**Step by step: choosing the biaxial strain in the (010) plane for a wanted density in GeSnO4 (Cmmm)**

The task was to find the biaxial strain in the (010) plane that brought the density of GeSnO4 (Cmmm) to 6.5 g/cm³, within 0.1 g/cm³. Each run was a PBE calculation done in VASP. We restricted ourselves to -3, -1.5, 0, +1.5 and +3 %, because no calculations could be carried out at any other setting.

Our first run was at 0 %. It gave 6.3 g/cm³. We were too low at this stage. Since stretching a crystal usually lowers its density, we moved to -3 %, on the side that should correct this. That run gave 6.7 g/cm³. A straight line through the last two runs reached the target at about -1.5 %. The nearest setting available was -1.5 %, which gave 6.5 g/cm³. This was within the tolerance, so the search stopped here.